We looked for the pressure at which SrSnO3 (cubic perovskite) has a lattice parameter a of 4.0643 Å, to within 0.0040 Å, using MACE-MPA-0 in MACE. Calculations could be set up at 0, 2.5, 5 and 10 GPa and at no other settings.

We started at 2.5 GPa, which gave 4.0857 Å. Because pressure usually shortens the lattice parameters and the last result was too high, the next setting followed directly: 10 GPa. Its run gave 4.0264 Å. From a linear estimate through the last two runs, the target lay at about 5.2 GPa. We ran the nearest available setting, 5 GPa, and got 4.0643 Å. That result met the target of 4.0643 Å, and no further runs were made.